### Searching crystals that contain oxygen for a chosen refractive index

This search goes through 9 crystals that contain oxygen to find one with a refractive index of 1.8, within 0.1. The refractive index is calculated with PBEsol in VASP 6.6.1, one candidate at a time.

Earlier calculations give the band gap of each candidate, listed in the table below.

```
candidate,structure,band gap (eV)
SrTi2PbO6,Fm-3m,1.91
ScAgO2,P6_3/mmc,2.24
HfSi2GeO8,Pmmm,1.75
NaLiO,Pnma,3.62
Na4Br2O,I4/mmm,1.99
AlPO4,P3_221,5.66
Ti2GeSnO8,Immm,1.52
HfTiO4,P2/c,2.85
ScInCu2O4,P2/m,1.37
```

What do earlier results for crystals that contain oxygen tell us? Mostly, a larger band gap goes together with a lower refractive index, and we will let this guide the choice.

As a first try, ScInCu2O4 gives 2.4.

That is too high, so next is a crystal with a larger band gap: HfTiO4, at 2.85 eV. It gives 2.3.

The value lies above the target. A crystal with a larger band gap is therefore next: NaLiO, whose band gap is 3.62 eV. It gives 1.7.

That value is close enough to the target of 1.8, and this crystal is the one the search was after. It took three runs.